Our target is a transverse speed of sound of 5.140 km/s for Mg3ZnO4 (Pm-3m), within 0.008 km/s, and the setting to vary is the biaxial strain in the (001) plane. Each run is a PBEsol calculation in Quantum ESPRESSO. Any answer has to come from a short list, since runs are available at -3, -2, -1 and 0 % and nowhere in between.

The opening run is made at -2 % and returns 5.098 km/s.

The result lies below the target. To learn which way to move, we need a second point, so the next run is at -1 %. It comes out at 5.044 km/s.

If the last two results are joined by a straight line, the target lies at about -2.8 %. The nearest setting available, -3 %, gives 5.143 km/s.

This falls within the tolerance of the target, and the search ends after three runs.